### Screening films that contain magnesium for a target electron affinity

Which of 10 films that contain magnesium has an electron affinity of 3.03 eV, within 0.08 eV? The electron affinity is calculated with LDA in CP2K, one candidate at a time. Relaxation of the structures had been done earlier, with PBEsol. The candidates and their band gaps, as obtained in earlier calculations:

```
candidate       crystal structure                    film  band gap (eV)
MgGeO3(100)                  C2/m                  10.7 Å           1.73
MgCdSeS(11-20)                R3m                   4.2 Å           2.57
Mg2SiSnN4(100)                I-4                   4.7 Å           0.77
MgSiP2(110)                 I-42d                   8.1 Å           1.07
Mg2ZnO3(010)                 Immm                   6.3 Å           2.33
MgZn2O3(110)                    –  9 Å, Mg at the surface           0.68
MgSiO3(100)                  C2/m                   6.2 Å           4.88
MgGeN2(11-20)                 R3m                   6.4 Å           0.97
La2MgTiO6(010)             P2_1/c                   5.6 Å           3.25
MgO(10-10)               P6_3/mmc                  18.1 Å           3.09
```

Among films that contain magnesium, a larger band gap has mostly gone with a smaller electron affinity in earlier results, and the search uses this. First run: Mg2SiSnN4(100), giving 3.99 eV. Too high, so next comes a crystal with a larger band gap: Mg2ZnO3(010), at 2.33 eV. It gives 2.98 eV. Mg2ZnO3(010) meets the target with 2.98 eV, after two runs.